We looked for a crystal with a density of 4.3 g/cm³, within 0.3 g/cm³, among 11 crystals of space group P4/mmm that contain carbon. Each candidate was calculated in turn with SevenNet-l3i5 in SevenNet 0.13.0.

Before the search, the mean atomic mass of every candidate was available. These values are listed in the table that follows.

| candidate | mean atomic mass (u) |
|---|---|
| La6ZnSiC2 | 95.09 |
| ZrTaCN | 74.55 |
| TiTaC2 | 63.21 |
| Ti2CN | 30.44 |
| TiNbCN | 41.70 |
| Hf2CN | 95.75 |
| Mn6GaAuC2 | 62.03 |
| NbMoCN | 53.72 |
| HfNbCN | 74.35 |
| TaWC2 | 97.20 |
| MgGaHC | 26.76 |

The selection was guided by earlier results for crystals of space group P4/mmm that contain carbon, in which the density was mostly higher where the mean atomic mass was higher. For HfNbCN, the first candidate, the density was 10.7 g/cm³. Since the result was too high, the search moved to MgGaHC, a crystal with a lower mean atomic mass of 26.76 u. Its value was 4.2 g/cm³. This result met the target of 4.3 g/cm³ within the tolerance, so the crystal sought had been identified after two runs.